### Target change in volume per atom for TiO2 (P6_3/mmc): a scan over pressure

The target is a change in volume per atom of -6.0 % for TiO2 (P6_3/mmc), with a tolerance of 0.3 %. The setting varied is the pressure. Each run uses PBEsol in VASP. The set of possible settings was limited to 2, 4, 6 and 8 GPa.

A first calculation at 8 GPa returns -7.0 %.

Since the first setting lies at one end of the range, a result that is too low leaves only one side open. The search moves to 6 GPa. This run gives -5.5 %.

The settings 6 GPa and 8 GPa are neighbours, and their results bracket the target of -6.0 %. Both results miss the tolerance. The closest result, -5.5 %, comes from 6 GPa. Interpolating linearly between the two gives an estimate of about 6.7 GPa.